Which of 9 crystals of space group Pm has a mean nearest-neighbour distance of 2.5980 Å, within 0.0060 Å? The mean nearest-neighbour distance is calculated for one candidate at a time with MEAM in LAMMPS. The mean atomic mass of each candidate is already known:

| candidate | mean atomic mass (u) |
|---|---|
| Fe4CoNi | 57 |
| Ti3Al2Ni3 | 47 |
| MnFeCoNi2 | 57 |
| MnFe4Co3 | 57 |
| Co5Pd3 | 77 |
| Si5C3 | 22 |
| Ni5Pd3 | 77 |
| Mn2FeCo2Ni7 | 58 |
| CoPd | 83 |

Candidates are selected according to a trend among crystals of space group Pm: earlier results show that a higher mean atomic mass mostly goes with a larger mean nearest-neighbour distance.

MnFe4Co3 is taken first and gives 2.4007 Å.

To raise the result, Ni5Pd3, with a higher mean atomic mass of 77 u, is calculated next: 2.5471 Å.

Too low, so the search turns to a higher mean atomic mass, choosing CoPd (83 u), which gives 2.5955 Å.

The search ends with CoPd, whose value of 2.5955 Å meets the target.